Here I look among 11 crystals of space group R3m that contain selenium for one with an elastic constant C11 of 88.0 GPa within 3.0 GPa, calculating each candidate in turn with PET-OMat-S in UPET.

The table below shows the mean nearest-neighbour distance for every candidate, taken from earlier calculations.

```
candidate    mean nearest-neighbour distance (Å)
InCuSe2                                    2.505
Be3PbSe2S2                                 2.266
FeAgSeO                                    2.392
Mg2Cd3SeS4                                 2.536
Mg7Te5Se2                                  2.720
Mg2Cd2TeSe3                                2.646
Zn7Se3S4                                   2.390
Hg7Te5Se2                                  2.809
Zn5Te4Se                                   2.617
Zn2TeSe                                    2.536
CuBiSe2                                    2.566
```

Among crystals of space group R3m that contain selenium, a larger mean nearest-neighbour distance has mostly gone with a lower elastic constant C11 in earlier results, and this guides my choice.

1. First I calculate Hg7Te5Se2: 57.0 GPa.
2. Too low. I move to a smaller mean nearest-neighbour distance and choose Mg2Cd2TeSe3 (2.646 Å), which gives 64.2 GPa.
3. The value is too low, so the next candidate is InCuSe2, with a smaller mean nearest-neighbour distance of 2.505 Å. It yields 86.6 GPa.

This is the crystal I was looking for, found after three runs.